Control of the mean nearest-neighbour distance of CdCoBr4 (single layer) by way of the biaxial strain in its plane

For CdCoBr4 (single layer), the mean nearest-neighbour distance is to be brought to 2.645 Å, within 0.001 Å, by varying the biaxial strain in its plane. Calculations with PBE in the unnamed plane-wave code supply the values. Calculations are available only at -2, -1, 0, +1 and +2 %.

The first run, at 0 %, gives 2.651 Å. It is established that stretching a crystal usually moves its atoms apart. With the value so far too high, the search continues at −2 %. The result is 2.638 Å. A straight line through the last two runs reaches the target at about −0.9 %. The nearest available setting is −1 %, which gives 2.645 Å. The search ends here, after three runs. The result is within the tolerance.

The table gives every run in order of execution.

```
strain (%)  mean nearest-neighbour distance (Å)
0                                         2.651
−2                                        2.638
−1                                        2.645
```